Target: a bulk modulus of 40.05 GPa, within 6.00 GPa, among 12 crystals of space group Imma. Each candidate is calculated separately with PBE in the unnamed plane-wave code.

Here is the mean nearest-neighbour distance for each candidate, taken from earlier calculations.

| candidate | mean nearest-neighbour distance (Å) |
|---|---|
| YAlO3 | 1.974 |
| ScZnGaO4 | 2.027 |
| ZrSnS4 | 2.576 |
| CrAlCdS4 | 2.444 |
| La2ZrHfO7 | 2.172 |
| FeCoSi4 | 2.325 |
| SnSeS | 2.656 |
| TiNbN2 | 2.148 |
| ScInN2 | 2.278 |
| MgGa2O4 | 1.934 |
| ZrHfSi2S2 | 2.605 |
| Cd2AgCCl | 2.460 |

Earlier results for crystals of space group Imma show that those with a larger mean nearest-neighbour distance mostly have a lower bulk modulus. That guides which candidate to try.

The first run is for TiNbN2: 292.94 GPa. That's too high, so next is a crystal with a larger mean nearest-neighbour distance: SnSeS, at 2.656 Å. It gives 34.15 GPa. This result fits, so this crystal is the answer and the search ends.